This search goes through 10 films that contain cadmium one at a time, calculating the band gap with PBEsol in GPAW, until one reaches 1.992 eV within 0.080 eV.

From earlier work, the mean nearest-neighbour distance of each candidate is as follows.

| candidate | crystal structure | film | mean nearest-neighbour distance (Å) |
|---|---|---|---|
| CaCdPb(10-10) | P-62m | 20.0 Å | 3.06 |
| ZnCd2Te2S(11-20) | P3m1 | 4.3 Å | 2.51 |
| SrGa2CdPd(100) | P4/nmm | 6.6 Å | 2.69 |
| CdPbTeSe(11-20) | P3m1 | 9.2 Å | 2.70 |
| MnZnCdTe3(010) | Imm2 | 4.4 Å | 2.62 |
| MgCdSeS(11-20) | R3m | 6.2 Å | 2.45 |
| CdPbBi2(001) | – | 13 Å, Cd at the surface | 3.03 |
| ZnCd3Te4(010) | Cm | 9.0 Å | 2.68 |
| CaCd2As2(11-20) | P-3m1 | 6.6 Å | 2.72 |
| Li2ZnCd(111) | – | 8 Å, Zn at the surface | 2.71 |

The choice is steered by earlier results for films that contain cadmium, in which mean nearest-neighbour distance and band gap mostly move in opposite directions, a larger mean nearest-neighbour distance going with a smaller band gap.

Starting with Li2ZnCd(111): 0.000 eV.

Below target, hence a candidate with a smaller mean nearest-neighbour distance: MgCdSeS(11-20), with 2.45 Å, giving 2.148 eV.

By a linear estimate the target sits at a mean nearest-neighbour distance of about 2.47 Å, so the next candidate is ZnCd2Te2S(11-20), with 2.51 Å, the nearest of those left. Result: 2.109 eV.

On a straight line through the last two results, the target would lie at a mean nearest-neighbour distance of roughly 2.69 Å. Among the remaining candidates SrGa2CdPd(100) comes closest, with 2.69 Å. It gives 0.000 eV.

Too low. Moving to a smaller mean nearest-neighbour distance, we try MnZnCdTe3(010) (2.62 Å), which gives 0.629 eV.

Stopping here. The target was 1.992 eV, and the results together with the guiding rule put the mean nearest-neighbour distance between 2.51 Å and 2.62 Å. No candidate still to be tried falls within that window. The nearest we got was ZnCd2Te2S(11-20)'s value of 2.109 eV.